Search over pressure for Cd3Te2S (Cm). Goal: volume per atom 32.50 Å³ ± 0.08 Å³. Each run uses PBE in Quantum ESPRESSO 7.5. The available settings are limited to 0, 0.5, 1 and 2 GPa.

The first run, at 0 GPa, gives 32.72 Å³. The value is too high. Since pressure lowers the volume per atom, the next setting is 1 GPa, which gives 31.94 Å³.

By a linear estimate the target lies at about 0.28 GPa. The next run is at the nearest available setting, 0.5 GPa: 32.32 Å³. Result: no suitable setting. The target, 32.50 Å³, is bracketed by 0 GPa and 0.5 GPa, which are adjacent among the available settings. Neither is within tolerance. The nearest value, 32.32 Å³, comes from 0.5 GPa. Interpolating linearly gives about 0.27 GPa.